Which of 13 films with (10-10) faces has a surface energy of 0.63 J/m², within 0.09 J/m²? The surface energy is calculated with r2SCAN in VASP, one candidate at a time.

The table below lists the mean nearest-neighbour distance of each candidate, taken from earlier calculations.

| candidate | crystal structure | film | mean nearest-neighbour distance (Å) |
|---|---|---|---|
| HgTe(10-10) | wurtzite | 8.0 Å | 2.77 |
| PdIr5(10-10) | P-3m1 | 4.7 Å | 2.58 |
| SrAg4Sb2(10-10) | R-3m | 6.8 Å | 2.84 |
| Pb6Te5Se(10-10) | P-3m1 | 3.9 Å | 2.95 |
| LiGaPb2O6(10-10) | P-31m | 4.7 Å | 1.98 |
| Ta2NbP3(10-10) | P-62m | 9.9 Å | 2.49 |
| ZnSe(10-10) | P6_3mc | 10.3 Å | 2.39 |
| InAg3(10-10) | P-3m1 | 10.4 Å | 2.86 |
| Cu3AuSn4(10-10) | P-3m1 | 3.6 Å | 2.59 |
| MgGaAu2(10-10) | P6_3/mmc | 3.8 Å | 2.67 |
| CdS(10-10) | NiAs type | 13.2 Å | 2.70 |
| Al5Mo(10-10) | P6_322 | 12.7 Å | 2.68 |
| InN(10-10) | wurtzite | 9.2 Å | 2.10 |

For films with (10-10) faces, previous results suggest a simple guide: where the mean nearest-neighbour distance is larger, the surface energy is mostly lower. The candidates are picked with this in mind.

First calculated is PdIr5(10-10), and the result is 2.80 J/m². The value is too high. A larger mean nearest-neighbour distance should help, so Pb6Te5Se(10-10) (2.95 Å) is next. Its result is 0.42 J/m². A straight line through the last two results puts the target at a mean nearest-neighbour distance of about 2.92 Å. Of the candidates left, InAg3(10-10) comes nearest (2.86 Å), and it gives 0.51 J/m². The last two points, on a straight line, reach the target at a mean nearest-neighbour distance near 2.74 Å. The nearest candidate still untried is HgTe(10-10) (2.77 Å), which gives 0.11 J/m². The result for HgTe(10-10) moved away from the target, against the rule of thumb, so the mean nearest-neighbour distance is not all that counts. The search continues. Since the result lies below the target, we turn to a crystal with a smaller mean nearest-neighbour distance. This is Cu3AuSn4(10-10), at 2.59 Å, and it gives 0.64 J/m². This crystal meets the target of 0.63 J/m², and the search stops after five runs.